At which biaxial strain in the (001) plane does the volume per atom of CoNiRu2Si8 (C2/m) reach 14.16 Å³, within 0.02 Å³? This was determined with PBE calculations in GPAW 26.7.0. Only the settings -1, 0, +1 and +2 % were accessible in the calculations.

The search begins at 0 %, where the result is 14.09 Å³. It is known that stretching a crystal usually gives it more volume. With the current value too low, +2 % is chosen next and yields 14.35 Å³. A straight line through the last two runs reaches the target at about +0.5 %. The nearest available setting is +1 %, which gives 14.21 Å³. No available setting meets the target. Between the neighbouring settings 0 % and +1 % the results bracket 14.16 Å³, but both lie outside the tolerance. Linear interpolation gives about +0.6 % for the target, and the closest result is that of +1 %, at 14.21 Å³.

All runs described above are listed below in the order in which they were made.

```
strain (%)  volume per atom (Å³)
0                          14.09
2                          14.35
1                          14.21
```